### Adjusting biaxial strain in the (10-10) plane to obtain a given strain normal to the plane for Si2GeSn3 (P3m1)

The question taken up next concerns Si2GeSn3 (P3m1): which biaxial strain in the (10-10) plane gives it a strain normal to the plane of -0.6 %, to within 0.1 %? It is settled by calculations with PBE in VASP. Calculations are available at -1, -0.5, +0.5 and +1 % and at no other settings.

At -0.5 %, the starting point, the result is 0.3 %. So far the result is too high. It is known that a crystal that is stretched in a plane usually gets thinner across it, and this points the search toward +0.5 %. The value there is -0.3 %. Fitting a straight line to the last two runs gives an estimate of about +1.00 % for the target. With +1 % as the nearest available setting, the result is -0.6 %. Since this falls within the tolerance, the search is complete.